Which of the 10 crystals of space group I-4m2 that contain tellurium has a formation energy of -0.392 eV/atom, within 0.030 eV/atom? We calculate the formation energy of one candidate after another with PET-OMAD-S in UPET. For each candidate, the mean atomic mass is known in advance, as the following table shows.

| candidate | mean atomic mass (u) |
|---|---|
| Zn3Te2S | 80.57 |
| ScGeSbTe4 | 107.11 |
| Cd5Te3Se2 | 110.28 |
| Mg5Te3Se2 | 66.23 |
| Zn5Te3Se2 | 86.76 |
| Hg5Te3Se2 | 154.37 |
| Sc2SnTe4 | 102.72 |
| SnBi2Te4 | 149.58 |
| Hg5TeSe4 | 144.64 |
| ZnCd2Te3 | 112.17 |

For crystals of space group I-4m2 that contain tellurium, earlier results indicate that the mean atomic mass and the formation energy mostly rise together, with a higher mean atomic mass going with a higher formation energy. We let this guide the search.

We start with Zn3Te2S and obtain a formation energy of -0.497 eV/atom. Since the result is below the target, we turn to a crystal with a higher mean atomic mass, namely Zn5Te3Se2 (86.76 u). It gives -0.491 eV/atom. The result is too low, so we pick Sc2SnTe4, which has a higher mean atomic mass of 102.72 u. Its calculation gives -0.850 eV/atom. Contrary to the rule of thumb, Sc2SnTe4 takes us further from the target. The mean atomic mass evidently does not decide everything, and we go on from here. Since the result is below the target, we turn to a crystal with a higher mean atomic mass, namely SnBi2Te4 (149.58 u). It gives -0.131 eV/atom. Since the result is above the target, we turn to a crystal with a lower mean atomic mass, namely ZnCd2Te3 (112.17 u). It gives -0.379 eV/atom. We have therefore found the crystal in question and can stop here.